At which biaxial strain in the (100) plane does MgZnO2 (P-4m2) attain a volume per atom of 11.769 Å³, within 0.020 Å³? The question was addressed by a series of rigid-ion Morse calculations in LAMMPS. Of all conceivable settings, runs are possible only at -2, -1, 0, +1 and +2 %.

Starting at 0 % gave 11.883 Å³.

Because stretching a crystal usually gives it more volume, a result that is too high indicates on which side the next setting lies. -1 % was therefore run, giving 11.769 Å³.

This lies within the tolerance, and the search was completed.